Finding the biaxial strain in the (0001) plane that sets the minimum direct gap of AlGaCu2O4 (P-3m1)

We look for the biaxial strain in the (0001) plane at which AlGaCu2O4 (P-3m1) has a minimum direct gap of 2.690 eV. A deviation of up to 0.004 eV is accepted. Each run is an r2SCAN calculation with VASP. The crystal structures were relaxed beforehand with PBEsol. Runs are only possible at -3, -2, -1 and 0 %.

Starting point: 0 %. This gives 2.620 eV. Run one sat at the edge of the available settings. The value it gave was too low. So the search can only move one way from here. Next up is -2 %, which gives 2.688 eV. This value is close enough to the target of 2.690 eV. The search took two runs.